### Finding the biaxial strain in the (11-20) plane that gives Mg4Cd3Se3S4 (R3m) a chosen density

At which biaxial strain in the (11-20) plane does the density of Mg4Cd3Se3S4 (R3m) reach 3.70 g/cm³, within 0.01 g/cm³? We answer this with PET-OMat-S calculations in UPET 0.3.1. Our calculations admit no settings other than -2.4, -1.2, 0, +1.2 and +2.4 %.

We start the search at 0 %, which gives 3.65 g/cm³. The value so far is too low. Since stretching a crystal usually lowers its density, the next run moves to -1.2 %, which gives 3.70 g/cm³. Here the result reaches the target of 3.70 g/cm³ within the tolerance, and the search ends.